Here the question is at which pressure the band gap of GaAs (zinc blende) comes to 1.02 eV (within 0.01 eV). Calculations with r2SCAN in GPAW 26.7.0 provide the answer. Runs are available at 0, 0.5, 1, 1.5 and 2 GPa and at no other settings.

Our first calculation was done at 0 GPa. It yields 0.96 eV. Because the first run was already at a limit of the range and came out too low, the remaining choices all fall on one side. 1 GPa was next in line and produced 1.07 eV.

The linear estimate based on the last two runs is about 0.55 GPa. Running at 0.5 GPa, the nearest setting on offer, gives 1.02 eV. The result falls within the tolerance, so this setting is the one we keep.